Target: a minimum direct gap of 2.073 eV for TlSbO2 (P4mm), within 0.008 eV, to be reached by adjusting the biaxial strain in the (001) plane. Runs use r2SCAN+D3(BJ) in GPAW 26.7.0. Before these runs, all structures were relaxed using PBE+D3(BJ). Calculations are available at -2.25, -1.5, -0.75 and 0 % and at no other settings.

Starting at −1.5 %: 2.024 eV. This falls short, and the right direction is not yet known. A second run at 0 % gives 2.125 eV. A straight line through the last two runs reaches the target at about −0.77 %. The nearest available setting is −0.75 %, which gives 2.076 eV. Close enough to 2.073 eV, and the search stops here.